Which of 8 crystals of space group Cm has a band gap of 2.30 eV, within 0.08 eV? We calculate band gap for one candidate at a time, at the HSE06@PBE level with GPAW 26.7.0. Geometry relaxation had been carried out with PBEsol before these calculations.

Known values of mean atomic mass for all candidates are given in the following table.

```
candidate   mean atomic mass (u)
Ga5SbAs2P2                  68.2
MgZnHgSe3                   87.9
Al4GaInP6                   39.9
AlInB3N5                    24.4
CaZn3O4                     37.5
Cd5SeS4                     76.9
AlGaSe3                     66.7
MgZn2Be2O5                  25.3
```

Guided by earlier results for crystals of space group Cm, in which a higher mean atomic mass mostly accompanies a smaller band gap, the search picks candidates accordingly.

The calculation for AlGaSe3 comes first and returns 1.36 eV. Since the value is too low, CaZn3O4 is tried next, having a lower mean atomic mass of 37.5 u. It yields 3.07 eV. Since the value is too high, Al4GaInP6 is tried next, having a higher mean atomic mass of 39.9 u. It yields 2.27 eV. With this, the crystal sought is found after three runs.